# Selecting from crystals of space group R-3m by Debye temperature

Our target is a Debye temperature of 254.14 K, with a tolerance of 30.00 K. The candidates are 13 crystals of space group R-3m. We compute their Debye temperatures one by one with PET-MAD-S 1.6 in UPET. For each candidate, the mean nearest-neighbour distance is known from earlier work. We list them here.

| candidate | mean nearest-neighbour distance (Å) |
|---|---|
| RbTe2Se6 | 2.7296 |
| ScZrN2 | 2.2707 |
| GeSn5N8 | 2.0816 |
| Ta2Nb2MoC5 | 2.2188 |
| Sc3In2N5 | 2.2599 |
| CsRbCl2 | 3.3648 |
| ScGaAs2 | 2.6820 |
| CsRbF2 | 2.8777 |
| Hf2Nb2CN3 | 2.2313 |
| Al2CS | 2.1999 |
| CsRbBr2 | 3.5260 |
| TiTaSi2 | 2.5377 |
| ScAl2InN4 | 2.1214 |

Earlier results for crystals of space group R-3m show a trend. Those with a larger mean nearest-neighbour distance mostly have a lower Debye temperature. We use this to guide the choice. We start with RbTe2Se6. The calculation gives 103.91 K. This is too low. So we choose a crystal with a smaller mean nearest-neighbour distance: TiTaSi2, with 2.5377 Å. It gives 361.38 K. We draw a straight line through the last two results. It reaches the target near a mean nearest-neighbour distance of 2.6176 Å. The closest candidate left is ScGaAs2 (2.6820 Å), which gives 256.74 K. This lies within the tolerance. The search therefore stops at this crystal.